## Pressure needed to reach a target maximum zone-centre phonon frequency without LO shift for BP (wurtzite)

At which pressure does the maximum zone-centre phonon frequency without LO shift of BP (wurtzite) reach 827.53 cm⁻¹, within 3.00 cm⁻¹? Calculations with PBEsol in ABINIT answer this. Runs are possible only at 0, 1.5, 3 and 6 GPa.

Starting at 0 GPa yields 807.34 cm⁻¹. Starting from an extreme setting gave a value that was too low. That leaves settings on one side only, and 1.5 GPa comes next, with a result of 814.34 cm⁻¹. Following a straight line through the last two runs leads to about 4.3 GPa. At 3 GPa, nearest to that, the result is 821.15 cm⁻¹. Still short of the target, so the search continues to 6 GPa: 834.27 cm⁻¹. Neither 3 GPa nor 6 GPa hits the target of 827.53 cm⁻¹ within the tolerance, although the two neighbouring settings bracket it. With 821.15 cm⁻¹, 3 GPa comes closest. On a straight line between their results, the target falls at about 4.5 GPa.